Lattice parameter a of Sb2Se3 (Pnma) as a function of share of Se replaced by S: locating a target value

For Sb2Se3 (Pnma), the share of Se replaced by S is sought at which the lattice parameter a equals 11.953 Å within 0.030 Å. The search uses MACE-MPA-0+D3(BJ) as implemented in MACE. Only the settings 0, 33.3, 66.7, 91.7 and 100 % are available for these runs.

Starting at 66.7 % yields 11.620 Å. That is too low, but which way to go is not yet known from one run. A trial at 91.7 % gives 11.462 Å. Fitting a straight line to the last two results puts the target at roughly 14.0 %. The closest setting that can be used is 0 %, and it gives 11.958 Å. The search therefore stops at 0 %, where the value of 11.958 Å meets the target of 11.953 Å. In all, three runs were needed.